# Searching crystals of space group I-4 for a given formation energy

A crystal is sought among 11 crystals of space group I-4 whose formation energy lies within 0.1000 eV/atom of -0.6603 eV/atom. The candidates are calculated in turn with WC, run in SIESTA.

The table below gives the mean nearest-neighbour distance of every candidate, taken from earlier calculations.

\begin{tabular}{lr}
\hline
candidate & mean nearest-neighbour distance (Å) \\
\hline
MgCdSi2As4 & 2.4442 \\
Zn2SiSnSb4 & 2.6481 \\
Cd2GePbAs4 & 2.5501 \\
ZrTi2SnO8 & 1.9013 \\
Li2LuYF8 & 1.9648 \\
Ga2CdS4 & 2.3417 \\
Zn2SiSnAs4 & 2.4365 \\
Zr2SiGeO8 & 1.8013 \\
MgHgPb2As4 & 2.6651 \\
Cd2SiGeAs4 & 2.4586 \\
Zr2TiSiO8 & 1.8232 \\
\hline
\end{tabular}

The choice is guided by a trend seen in earlier results for crystals of space group I-4: where the mean nearest-neighbour distance is larger, the formation energy is mostly higher.

The calculation for Zr2TiSiO8, the first candidate, gives a formation energy of -3.3283 eV/atom. Since the value falls short of the target, we turn to a crystal with a larger mean nearest-neighbour distance, Ga2CdS4 (2.3417 Å). Its result is -0.7164 eV/atom. With a result this close to -0.6603 eV/atom, this crystal is the one looked for, and the search is complete.